# Finding the right biaxial strain in the (110) plane for the density of GaAs (zinc blende)

You wanted to know what biaxial strain in the (110) plane brings the density of GaAs (zinc blende) to 4.83 g/cm³, give or take 0.01 g/cm³. I ran PBE calculations in GPAW to find out. I should mention that I'm limited to -1.2, 0, +1.2 and +2.4 %, and runs at any other setting aren't possible.

The first run, at 0 %, gave 5.01 g/cm³. Because stretching a crystal usually lowers its density, a value that is too high tells you which side of the range to search. I therefore went to +1.2 % and got 4.92 g/cm³. A straight line through the last two runs reaches the target at about +2.4 %. The nearest available setting is +2.4 %, which gave 4.83 g/cm³. That falls within the tolerance, so no further runs were needed.